Among 9 crystals of space group Fm-3m, one with an effective electron mass of 0.53 mₑ, within 0.02 mₑ, was searched for by calculating candidates one by one with PBEsol in FLEUR. Each structure had been relaxed with r2SCAN before the present calculations. Earlier calculations provide the band gap for every candidate, as given below.

```
candidate	band gap (eV)
Ba2TaAlO6	3.6
Cs2NbSbO6	1.4
Rb2SiF6	7.3
Tl2SiF6	4.8
ScTaSn2O6	1.8
Cs2NaYCl6	5.0
K2SiF6	7.6
LiScAg2Cl6	1.5
HfTiPb2O6	2.4
```

Among crystals of space group Fm-3m, a larger band gap has mostly gone with a larger effective electron mass in earlier results. The search was guided by this relation.

With K2SiF6 as the first candidate, the effective electron mass is 0.56 mₑ.

Being too high, the value calls for a smaller band gap. For Rb2SiF6, with 7.3 eV, the result is 0.53 mₑ.

At 0.53 mₑ, Rb2SiF6 satisfies the condition.